The density of Al3Ga2As5 (I-4m2) depends on the biaxial strain in the (001) plane. Using r2SCAN+D3(BJ) in VASP 6.6.1, we search for the setting that brings it to 4.32 g/cm³, within 0.01 g/cm³. The setup permits calculations at -1.6, -0.8, 0, +0.8 and +1.6 %, and no other values can be chosen.

The first run, at 0 %, gives 4.39 g/cm³.

The value obtained so far is too high. Since stretching a crystal usually lowers its density, the next run uses +0.8 %, which gives 4.35 g/cm³.

A linear estimate from the last two runs places the target near +1.40 %. We therefore run at +1.6 %, the closest setting available, and obtain 4.32 g/cm³.

This result lies within the tolerance of the target, and the search ends here.

A complete list of the runs, given in the order in which they were performed, appears in the table below.

| strain (%) | density (g/cm³) |
|---|---|
| 0 | 4.39 |
| 0.8 | 4.35 |
| 1.6 | 4.32 |